Among 10 crystals of space group R3m, which has a minimum direct gap of 1.61 eV, within 0.05 eV? To find out, we calculated the minimum direct gap of one candidate at a time with r2SCAN+D3(BJ) in VASP.

For each candidate, the formation energy is already known from earlier calculations, as listed below.

```
candidate  formation energy (eV/atom)
BiSbTe3                         -0.20
BiSbTe2Se                       -0.27
InSbTe2Se                       -0.33
ScSbSe3                         -1.10
SeCO                            -0.35
GaSbTeSe2                       -0.29
InSbSe3                         -0.48
BiAsTe2Se                       -0.17
Bi2Te2Se                        -0.31
Mg2PI                           -0.81
```

For crystals of space group R3m, earlier results indicate that the minimum direct gap is mostly smaller where the formation energy is higher. The choice of candidates follows this trend. For the first candidate, BiSbTe2Se, the calculation yields a minimum direct gap of 0.35 eV. This is too low, so the next candidate should have a lower formation energy. We chose InSbSe3, with a formation energy of -0.48 eV/atom, which gives 0.77 eV. From the last two results, a straight line suggests a formation energy of about -0.90 eV/atom. The nearest candidate still available is Mg2PI, with -0.81 eV/atom, and its result is 1.62 eV. The search is complete: this is the crystal being looked for.